Which share of P replaced by As gives the wanted volume per atom for AlP (zinc blende)

At which share of P replaced by As does the volume per atom of AlP (zinc blende) equal 22.984 Å³, within 0.100 Å³? Calculations with PBEsol in VASP 6.6.1 settle it. Only 0, 25, 50, 75 and 100 % can be used. Other settings are not available for runs.

A first calculation at 0 % gives 20.471 Å³. The first run used the setting at one end of the range. Its value was too low. Only settings on one side remain. The next run uses 50 %. It gives 21.651 Å³. The change helped but was not enough. A run further on, at 75 %, gives 22.274 Å³. The last step closed part of the gap. Going further, to 100 %, gives 22.919 Å³. This lies within the tolerance. The search took four runs.